# Value of strain along [111] under uniaxial stress giving a required uniaxial stress for Ge (diamond)

Which strain along [111] under uniaxial stress gives Ge (diamond) a uniaxial stress of 1.144 GPa, within 0.200 GPa? This is determined with MACE-MPA-0 in MACE 0.3.16. The available settings are limited to -1.6, -0.8, +0.8 and +1.6 %.

First run at -1.6 %: -2.186 GPa. The current value is too low. It is known that more stretching needs more tensile stress. The next setting is therefore +0.8 %, giving 1.030 GPa. The result is within the tolerance, and the search stops.